Which of the crystals of 5 elements has the wanted band gap?

The search covers 9 crystals of 5 elements, looking for a band gap of 3.32 eV within 0.08 eV. I calculated the band gap for one candidate at a time, with optB88-vdW in VASP. Before these calculations, the structures were relaxed with PBE, which is a different method from the one used for the values here. For each candidate, the mean atomic mass is already known, as listed below.

```
candidate      structure  mean atomic mass (u)
Pb4TeSeSO           P2/m                   135
Y2ScAl2In3N8        Cmm2                    46
Ni2PdRuSi2Ge2         Pm                    66
TiAlRuBiO6            R3                    48
NaLiSi2Ge2N6          Cm                    26
GePb3Te2SeS         Pmm2                   133
Y2Sc2AlIn3N8          P2                    47
Ge3PbTe2SeS         Pmm2                    99
Ba4ZrHfSn2O12     I4/mmm                    62
```

For crystals of 5 elements, earlier results suggest a trend: the mean atomic mass and the band gap tend to move in opposite directions, so those with a higher mean atomic mass mostly have a smaller band gap. This guides which one to pick. The first candidate is TiAlRuBiO6, and its band gap comes out at 1.21 eV. The result is below the target. I therefore moved to a crystal with a lower mean atomic mass, namely NaLiSi2Ge2N6 (26 u), which gives 3.36 eV. This is close enough to the target of 3.32 eV, so the search ends here, after two runs.